## Maximum gap near the Fermi level of AlGa3O6 (R3) as a function of share of Ga replaced by Ge

I wanted to know at which share of Ga replaced by Ge the maximum gap near the Fermi level of AlGa3O6 (R3) reaches 2.9 eV, within 0.1 eV. I answered this with calculations using PBEsol in the unnamed plane-wave code. I can only run the calculation at the following settings: 0, 4.76, 8.33 and 16.67 %.

At 0 %, the first run gives 3.3 eV. My first run used a setting at one end of the range, and its value came out too high. That leaves only the settings on one side, so I ran 4.76 % next. It gives 3.1 eV. A straight line through the two latest runs points to about 9.5 %. The nearest available setting is 8.33 %, where I obtained 2.9 eV. With this result the search is finished, after three runs in total.

The following table repeats each run described above, in the sequence in which it was made.

```
share replaced (%)  max. gap near the Fermi level (eV)
0                                                  3.3
4.76                                               3.1
8.33                                               2.9
```